Searching crystals of space group Cm for a wanted mean nearest-neighbour distance

Suppose we want a crystal with a mean nearest-neighbour distance of 1.875 Å, give or take 0.030 Å, among 13 crystals of space group Cm. We calculate the mean nearest-neighbour distance of the candidates one by one with PBE, using VASP. For each candidate we already know the mean atomic mass, as the following table shows.

| candidate | mean atomic mass (u) |
|---|---|
| Al2CuAg | 56.34 |
| TaNb3AsP3 | 78.44 |
| ZrHf2SiO8 | 50.36 |
| Mg2SiSnO6 | 29.14 |
| Al4GaIn3As2P6 | 53.61 |
| Sc3GaInN5 | 38.94 |
| PtGeSb2TeSe4 | 106.08 |
| Sr2Pb2Bi2AsCl3 | 118.89 |
| MgZn4Cd3Se3S5 | 63.77 |
| Sn2Sb2Se5 | 97.31 |
| Al3InN4 | 31.47 |
| Ir3Te5Se | 143.74 |
| AlGa3Se6 | 71.00 |

Our choice was guided by earlier results for crystals of space group Cm, which show that those with a higher mean atomic mass mostly also have a larger mean nearest-neighbour distance.

First we calculate Ir3Te5Se, which gives 2.620 Å.

This is too high, so we next take a crystal with a lower mean atomic mass: AlGa3Se6, whose mean atomic mass is 71.00 u. It gives 2.457 Å.

The result is above the target. Following the rule of thumb, we turn to a lower mean atomic mass and try Mg2SiSnO6 (29.14 u), which gives 1.884 Å.

So this is the crystal that was sought, and the search ends at this point.